For ZnSe (wurtzite), the thickness of a film with (10-10) faces is adjusted until the electron affinity comes to 4.309 eV, within 0.030 eV. The electron affinity is calculated with LDA in GPAW. Before these calculations, all structures had been relaxed with r2SCAN. Runs are available only at 3.5, 7, 10.5 and 14 Å.

Run one is at 7 Å and gives 4.177 eV.

This is below the target. A second run at 3.5 Å is needed to see the trend. It gives 3.803 eV.

The value moved away from the target. So the next run is at 14 Å, in the other direction. It gives 4.422 eV.

The target falls between the values at 7 Å and 14 Å. A run at 10.5 Å gives 4.321 eV.

The search finished after four runs. The last result is within the tolerance.